Target: a lattice parameter a of 3.43 Å (tolerance 0.02 Å) for Au (bcc), adjusted through the share of Au replaced by In. Method: PBEsol, the unnamed code. Calculations are available only at 0, 25, 50, 75 and 100 %.

The initial calculation at 0 % yields 3.24 Å.
An end setting was used first and its value is too low. Only one side is left to search, and 25 % comes next, with 3.30 Å.
A straight line through the last two runs reaches the target at about 79 %. The nearest available setting is 75 %, which gives 3.58 Å.
A linear estimate based on the last two runs gives about 48 %. Of the available settings, 50 % is closest. It yields 3.43 Å.
This value lies within the tolerance of the target, and the search stops here.